The aim is to find the number of layers at which PbBr2 (R-3m) has a band gap of 2.493 eV, to within 0.020 eV. The runs use LDA in Quantum ESPRESSO. All structures had been relaxed with rVV10 before these calculations. Only a fixed set of settings can be run here: 1, 2, 3 and 5 layers.

At 1 layer, the result is 2.665 eV.

Too high on the first run, at the edge of the range. Only one direction is left to search. With 2 layers, the result is 2.484 eV.

That matches 2.493 eV within the tolerance, so no more runs are needed.